## A search among crystals of space group P2/m that contain silver for a chosen volume per atom

The question was which of 14 crystals of space group P2/m that contain silver has a volume per atom of 13.3 Å³, within 0.4 Å³. The volume per atom had to be calculated with PET-OMat-S in UPET 0.3.1 for one candidate at a time.

Below is the mean atomic mass of every candidate, which did not need to be calculated:

| candidate | mean atomic mass (u) |
|---|---|
| AgAu3Sn4 | 146.7 |
| Ag2Au2Pt | 161.0 |
| AgAu3Sb | 164.1 |
| Co2CuAg3 | 84.2 |
| Al3Cu2Ag | 52.7 |
| TiNb5Co8Ag2 | 75.0 |
| Zn2GaAgO4 | 46.5 |
| In6CoCu2Ag3 | 99.9 |
| Cu5Ag3 | 80.2 |
| AgAuB4C4 | 39.6 |
| Cu2AgIr | 106.8 |
| TiTaAg2 | 111.1 |
| Al3Ni2Ag | 51.0 |
| CoCu2Ag | 73.5 |

Among crystals of space group P2/m that contain silver, a higher mean atomic mass has mostly gone together with a larger volume per atom in earlier results, and this guided the search.

The first candidate was Cu5Ag3, for which the volume per atom came out as 14.2 Å³. Since this exceeds the target, I turned to a crystal with a lower mean atomic mass, namely TiNb5Co8Ag2 (75.0 u), and obtained 14.1 Å³. The result being too high, the next candidate was Al3Cu2Ag, which has a lower mean atomic mass (52.7 u). It gave 14.6 Å³. Against the rule of thumb, Al3Cu2Ag took the value away from the target, which shows that the mean atomic mass is not all that counts. The search continued from there. As the value was too high, I moved to Zn2GaAgO4, whose mean atomic mass of 46.5 u is lower. It gave 11.8 Å³. To bring the value up, the next crystal needed a higher mean atomic mass. I took Al3Ni2Ag, with 51.0 u, and the result was 13.7 Å³. The search can stop here, as this crystal matches the target value, 13.3 Å³.